# Finding a target defect formation energy among point defects in crystals that contain titanium

We now ask which of 10 point defects in crystals that contain titanium has a defect formation energy of 0.55 eV, within 0.09 eV. The defect formation energy is calculated with MACE-MPA-0 in MACE 0.3.16, one candidate at a time.

Earlier calculations provide the maximum shift of a host atom of every candidate, which we collect here.

| candidate | crystal structure | defect | max. shift of a host atom (Å) |
|---|---|---|---|
| TiTaSi4 | Amm2 | Ta-on-Ti antisite, cell of 30 atoms | 0.0 |
| HfTi3O8 | Cm | O vacancy (site 3 of 8), cell of 35 atoms | 0.2 |
| TiTaNbC3 | Cm | Ta-on-Ti antisite, +0.75% biaxial strain in the (10-10) plane, cell of 24 atoms | 0.0 |
| HfTiCN | I-4m2 | C vacancy (next to 2 Hf and 4 Ti), cell of 31 atoms | 0.1 |
| Zr2TiN3 | P2/m | Ti vacancy, cell of 23 atoms | 0.2 |
| Ti4MoN5 | C2/m | N vacancy (next to 2 Mo and 4 Ti), cell of 29 atoms | 0.1 |
| TiAl6W | P4/mmm | Ti-on-W antisite, cell of 32 atoms | 0.0 |
| TiNbAl2Ru4 | R-3m | Ru-on-Ti antisite, cell of 32 atoms | 0.0 |
| TiSiC2 | P3m1 | C vacancy (site 3 of 6), cell of 35 atoms | 0.4 |
| Ti3Ta3C4N2 | P4mm | N vacancy (next to 2 Ta and 4 Ti), cell of 47 atoms | 0.1 |

Among point defects in crystals that contain titanium, a larger maximum shift of a host atom has mostly gone together with a higher defect formation energy in earlier results. This helps us decide which candidate to try next. Our starting candidate is the Ti vacancy in Zr2TiN3. Its defect formation energy turns out to be 2.68 eV. We are above the target, and a crystal with a smaller maximum shift of a host atom comes next: the Ta-on-Ti antisite in TiTaSi4, at 0.0 Å. Its result is 0.63 eV. The Ta-on-Ti antisite in TiTaSi4 meets the target with 0.63 eV, against 0.55 eV, after two runs.